Calculations (PBE, VASP) are used to find at which biaxial strain in the (001) plane the density of La3Si2N3O4 (Immm) equals 6.54 g/cm³, to within 0.01 g/cm³. Runs are possible only at the following settings: 0, +0.75, +1.5 and +2.25 %.

The first run is made at 0 %. Result: 6.65 g/cm³. The value so far is too high. Since stretching a crystal usually lowers its density, the next setting was taken on the side this indicates: +1.5 %, which gave 6.57 g/cm³. The linear estimate is about +2.06 %. Nearest setting: +2.25 %. Result: 6.54 g/cm³. The result lies within the tolerance of the target, so the search was ended after three runs.